This section looks for the pressure that gives Y2GaAg (P4/mmm) a volume per atom of 21.820 Å³, allowing a tolerance of 0.090 Å³. The calculations were carried out with PBE in CP2K. Because the available runs cover just 0, 1.5, 3 and 6 GPa, the question can only be answered to the resolution of these settings.

I started at 3 GPa, which gives 22.652 Å³. It is known that pressure lowers the volume per atom. As the result up to this point was too high, this pointed towards 6 GPa, which gave 21.860 Å³. Since this is within the tolerance, the search stopped at this point, having taken two runs.